Question: at which biaxial strain in the (100) plane does the effective hole mass of Si2GeN4 (Pm) reach 2.06 mₑ, within 0.01 mₑ? We answer this with GFN1-xTB calculations in tblite. The list of possible settings is fixed: -2.4, -1.6, -0.8 and 0 %. Runs at other settings are not possible.

The search begins at 0 %, with a result of 1.97 mₑ. The opening run used one end of the settings. Its value is below what we want. Only the settings on one side can help now. With -0.8 %, the result is 2.02 mₑ. From a linear estimate, the target lies at about -1.44 %. We pick -1.6 %, the nearest available setting, and get 2.08 mₑ. None of the available settings hits the target of 2.06 mₑ. It sits between the results for the adjacent settings -1.6 % and -0.8 %. Both are outside the tolerance. Of the two, -1.6 % is closer, with 2.08 mₑ. Linear interpolation reaches the target at about -1.33 %.